At which biaxial strain in the (001) plane does the density of ZnSiN2 (Pna2_1) come to 4.70 g/cm³, within 0.01 g/cm³? We determine this with SevenNet-l3i5 in SevenNet. Calculations are possible at -0.5, 0, +0.5 and +1 % and at no intermediate or further settings.

At 0 %, the first run yields 4.77 g/cm³.

The value so far is too high. Since stretching a crystal usually lowers its density, the next run moves to +0.5 %, which gives 4.73 g/cm³.

A linear estimate from the last two runs places the target near +0.88 %. We run at +1 %, the closest setting available, and obtain 4.70 g/cm³.

The result meets the target within the tolerance, and the search stops after three runs.